## Candidates for a target band gap among crystals of space group Fm-3m

Among 9 crystals of space group Fm-3m, a crystal with a band gap of 2.08 eV ± 0.10 eV is sought. Candidates are calculated one by one with LDA+U in VASP. The crystal structures were relaxed beforehand with PBEsol. Each candidate is listed with its mean atomic mass, which is already known.

| candidate | mean atomic mass (u) |
|---|---|
| K2NiF6 | 28 |
| BaSrHf2O6 | 68 |
| BaSrMn2O6 | 43 |
| Rb2NiF6 | 38 |
| Sr2ZnMoO6 | 43 |
| BaSrZr2O6 | 50 |
| Cs2NiF6 | 49 |
| Sr2MgMoO6 | 39 |
| Sr2CoMoO6 | 43 |

In earlier results for crystals of space group Fm-3m, mean atomic mass and band gap mostly rise together, with a higher mean atomic mass corresponding to a larger band gap. Candidates are chosen accordingly.

The first candidate is Sr2ZnMoO6. Its band gap comes out as 2.46 eV.

The result is too high. Sr2MgMoO6, with a lower mean atomic mass of 39 u, follows and gives 2.30 eV.

A straight line through the last two results puts the target at a mean atomic mass of about 34 u. Of the remaining candidates, Rb2NiF6 comes nearest (38 u). It gives 2.20 eV.

Since the result exceeds the target, the search turns to K2NiF6, whose mean atomic mass is lower, at 28 u. Its result is 2.11 eV.

This crystal satisfies the tolerance for the target value 2.08 eV, which ends the search after four runs.